At which pressure does the lattice parameter a of Al2Ga2Se3S (P3m1) reach 3.64 Å, within 0.01 Å? Calculations with PBEsol+D3 in SIESTA 5.4.2 can answer this. Runs were possible at a fixed set of settings only. These were 0, 1, 2, 3 and 4 GPa.

The search begins at 0 GPa, with a result of 3.70 Å. The search tries 1 GPa next and gets 3.68 Å. The reason for this choice is simple. The value was too high, and pressure usually shortens the lattice parameters. A linear estimate from the last two results points to about 3.0 GPa. We run the closest setting, 3 GPa, and get 3.64 Å. This is close enough to the target of 3.64 Å. The search stops after three runs.

Below is a list of every run, from first to last.

| pressure (GPa) | a (Å) |
|---|---|
| 0 | 3.70 |
| 1 | 3.68 |
| 3 | 3.64 |